For CuSnO2 (P4mm), the strain along [001] under uniaxial stress yielding a Fermi velocity of 3.366 ×10⁵ m/s to within 0.010 ×10⁵ m/s is sought. PBE+D3(BJ) calculations with VASP 6.6.1 are used for this purpose. The accessible settings were limited to 0, +1.5, +3 and +4.5 %, and no intermediate values were considered.

At 0 %, a value of 3.304 ×10⁵ m/s is obtained. The value from the first run at an extreme setting was found to be too low, which left settings on one side only. +3 % was taken next and gave 3.399 ×10⁵ m/s. The target is estimated at roughly +2.0 % by a straight line through the last two points. The calculation is performed at the nearest available setting, +1.5 %, giving 3.336 ×10⁵ m/s. No setting meets the tolerance. The neighbouring settings +1.5 % and +3 % give results either side of the target of 3.366 ×10⁵ m/s, but neither lies close enough. The nearer is +1.5 %, with 3.336 ×10⁵ m/s, and a straight line between the two results reaches 3.366 ×10⁵ m/s at about +2.2 %.

The following table gives all runs described above, in the sequence in which they were carried out.

| strain (%) | mean Fermi velocity (×10⁵ m/s) |
|---|---|
| 0 | 3.304 |
| 3 | 3.399 |
| 1.5 | 3.336 |